### Matching a target effective electron mass among crystals that contain lithium

Using LDA in VASP 6.6.1, we calculate the effective electron mass of 15 crystals that contain lithium one after another until one reaches 1.12 mₑ within 0.04 mₑ. For each candidate, the band gap is known from earlier calculations and appears in the table below.

| candidate | structure | band gap (eV) |
|---|---|---|
| Li4WO4 | I4/mmm | 0.361 |
| LiZnSb | P6_3mc | 0.451 |
| RbLiTa2O6 | Pmm2 | 2.029 |
| CaLi6Cl8 | Fm-3m | 5.971 |
| Li3Hg2SbO6 | C2/m | 0.657 |
| Li2ZrMoO6 | R-3 | 2.106 |
| LiScO2 | P6_3/mmc | 3.845 |
| LiAlC2O6 | R-3 | 4.585 |
| NaLi2Sb | P6_3mc | 0.752 |
| Cs2LiLuCl6 | R-3m | 5.038 |
| KLiNb2O6 | R3 | 2.671 |
| NaLiTa2O6 | Cmmm | 2.274 |
| Ba2LiLaTi4O12 | I4/mmm | 1.839 |
| LiBiO3 | R-3c | 0.788 |
| LiTaO3 | C2/m | 3.981 |

Among crystals that contain lithium, a larger band gap mostly goes with a larger effective electron mass in earlier results. We use this trend to choose the next candidate.

The first candidate, LiAlC2O6, gives 1.06 mₑ. Being below the target, this points to a crystal with a larger band gap, and Cs2LiLuCl6, at 5.038 eV, yields 1.13 mₑ. This crystal therefore matches the target of 1.12 mₑ, and the search stops after two runs.